The question here is which share of Au replaced by Pt gives LuZrAu4 (C2/m) a density of 14.726 g/cm³, to within 0.060 g/cm³. Calculations with SevenNet-l3i5, run in SevenNet 0.13.0, are used to answer it. Calculations are available only at the following settings: 0, 25, 50, 75 and 100 %.

We begin at 75 %, which yields 15.644 g/cm³. The value is too high so far. To learn how it responds, the next run is at 25 %, giving 14.953 g/cm³. Assuming a straight-line dependence through the last two runs, the target would be met at about 9 %. At 0 %, the nearest available setting, the result is 14.737 g/cm³. With this the target of 14.726 g/cm³ is met within the tolerance, and the search is complete.

Each run mentioned above appears once in the table below, in the order of execution.

```
share replaced (%)  density (g/cm³)
75                           15.644
25                           14.953
0                            14.737
```